Here the question is which of 8 crystals that contain indium has a formation energy of -0.7264 eV/atom, within 0.0500 eV/atom. To answer it, I calculate the formation energy with PET-OMAD-S+D3(BJ) in UPET, one crystal at a time. The table shows the mean nearest-neighbour distance of the candidates, taken from earlier calculations.

```
candidate   structure  mean nearest-neighbour distance (Å)
Sc6InN7          R-3m                                2.219
In2Cu2SeS3         C2                                2.319
In2S3            R-3c                                2.535
InAlSb2         P-4m2                                2.680
Ga4InSb5        I-4m2                                2.635
Al5In3N8         P3m1                                1.933
Al2Ga5InS8       P3m1                                2.337
Sc3In2N5         R-3m                                2.243
```

Earlier results for crystals that contain indium show that those with a larger mean nearest-neighbour distance mostly have a higher formation energy. I use this to guide my choice.

I begin the search with Al5In3N8 and obtain a formation energy of -0.8959 eV/atom. That is too low, so I turn to a crystal with a larger mean nearest-neighbour distance: Sc3In2N5, whose mean nearest-neighbour distance is 2.243 Å. It gives -1.3039 eV/atom. With Sc3In2N5 the value moved the wrong way, which shows that the mean nearest-neighbour distance is not the only thing that matters. The search goes on. Since the value is too low, I choose a crystal with a larger mean nearest-neighbour distance, namely In2S3 at 2.535 Å. Its result is -0.6946 eV/atom. This is the crystal I was looking for, so the search ends here.